Sought: the strain along [100] under uniaxial stress that gives TaFeO4 (I-4m2) a band gap of 0.970 eV, within 0.010 eV. All runs were made with PBEsol in GPAW. No settings other than -1.6, -0.8, 0, +0.8 and +1.6 % were considered in the calculations.

First, a run at 0 % is performed, giving 1.030 eV. The result lies above the target. To find the direction, a second run is performed at -0.8 %, which yields 0.996 eV. By a linear estimate from the last two runs, the target lies at about -1.41 %. The run is made at the nearest available setting, -1.6 %, and gives 0.948 eV. Between the neighbouring settings -1.6 % and -0.8 % the result passes through the target 0.970 eV, but neither setting gives a value within the tolerance. A straight line through the two results meets the target at about -1.23 %. The closer setting is -1.6 %, with 0.948 eV.